Searching crystals of three elements for a target maximum zone-centre phonon frequency without LO shift

Among 11 crystals of three elements, I look for a maximum zone-centre phonon frequency without LO shift of 356.28 cm⁻¹ within 10.00 cm⁻¹. Each candidate is calculated in turn with MACE-MPA-0 in MACE 0.3.16.

The following table lists the mean atomic mass of all candidates, which is known beforehand.

```
candidate  structure  mean atomic mass (u)
NiCu2Hg       P4/mmm                  96.6
Sc3InN4       I4/mmm                  38.2
CoNi3Si2      P2_1/m                  48.5
TaNb4N5        P-6m2                  62.3
Cu3Sb2P4       P-43m                  62.0
In2Ni3Au2         Cm                 114.2
CaLiCu4         Cmmm                  50.2
TaAl2Co        I-4m2                  73.5
Sr3ZnO4         Cmmm                  49.0
NaHF2           R-3m                  15.5
InAgBi2        P-6m2                 160.2
```

I guide the selection by a trend seen in earlier results for crystals of three elements: a higher mean atomic mass mostly comes with a lower maximum zone-centre phonon frequency without LO shift.

The first candidate is Cu3Sb2P4, for which I obtain 328.78 cm⁻¹. The value lies below the target, so I select CaLiCu4, with a lower mean atomic mass of 50.2 u. I find 363.52 cm⁻¹. I therefore take this crystal as the one I was looking for, since its result meets the target within the tolerance. In total I made two runs.